Finding the biaxial strain in its plane at which ScSbTe2Se (single layer) reaches a target effective hole mass

At which biaxial strain in its plane does the effective hole mass of ScSbTe2Se (single layer) reach 0.483 mₑ, within 0.010 mₑ? Calculations with r2SCAN in the unnamed code answer this. Runs can only be done at 0, +1, +2 and +4 %. Nothing in between is available.

The first run, at 0 %, gives 0.252 mₑ. Run 1 was at an end of the available range. The value was too low. The search continues on the one remaining side. Setting +2 % gives 0.256 mₑ.

The target is still ahead in the same direction. At +4 %, the result is 0.482 mₑ. That is close enough to the target of 0.483 mₑ, so the search stops here after three runs.